# A search among crystals that contain hydrogen for a given band gap

Calculations with HSE06@PBE in GPAW, one candidate at a time, are to find which of 11 crystals that contain hydrogen has a band gap of 3.7 eV within 0.2 eV. The crystal structures had been relaxed beforehand with PBE. The candidates and their known mean atomic mass are these:

```
candidate          mean atomic mass (u)
KBH4 (F-43m)                        9.0
AlHO2 (Pmn2_1)                     15.0
LiNb2HO6 (R3)                      29.0
Na2HCl (R-3m)                      20.6
RhH3 (R-3c)                        26.5
SrHBr (P4/nmm)                     56.2
Li4H3IO3 (P2_1/m)                  18.7
BaH2 (Pnma)                        46.4
MgH2SeO5 (C2/c)                    20.6
KNaH2Se2 (Pm)                      37.0
PH4F (P6_3mc)                       9.0
```

The choice is guided by earlier results for crystals that contain hydrogen, in which the band gap is mostly smaller where the mean atomic mass is higher.

The calculation for AlHO2, taken first, yields 7.5 eV. Since the result is too high, BaH2 is taken next, with its higher mean atomic mass of 46.4 u. It gives 3.8 eV. This is the crystal in question, and no further candidates need be examined.